## Searching crystals that contain oxygen for a target density

The question here is which of 13 crystals that contain oxygen has a density of 6.1 g/cm³, within 0.1 g/cm³, with the density calculated for one candidate at a time at the PBEsol level in VASP. Listed below is the known mean atomic mass of each candidate crystal.

| candidate | mean atomic mass (u) |
|---|---|
| NaLiMoSnO6 (R3) | 34 |
| ZnAl2O4 (spinel) | 26 |
| CaZr2SnO6 (P4/mmm) | 44 |
| LaMnO3 (Pnma) | 48 |
| HfTiMo2O8 (Immm) | 46 |
| MgCoO3 (cubic perovskite) | 26 |
| Mg5HgO6 (P4/mmm) | 35 |
| ZrO2 (Pca2_1) | 41 |
| ZrSn2Pb3O9 (Cmmm) | 73 |
| CdSnH2O4 (Pm) | 37 |
| K3SbO4 (P-43n) | 38 |
| CaZrTiPbO6 (F-43m) | 48 |
| Ba3SrSn2O8 (Cm) | 62 |

Earlier results for crystals that contain oxygen point to a common trend: where the mean atomic mass is higher, the density is mostly higher as well. This relation guided the choice of candidates. The first candidate is LaMnO3, whose density comes out as 6.9 g/cm³. As the result exceeds the target, the search turns to a crystal with a lower mean atomic mass, namely ZrO2 (41 u), and obtains 6.1 g/cm³. This crystal is therefore the one that was sought, and the search ended there.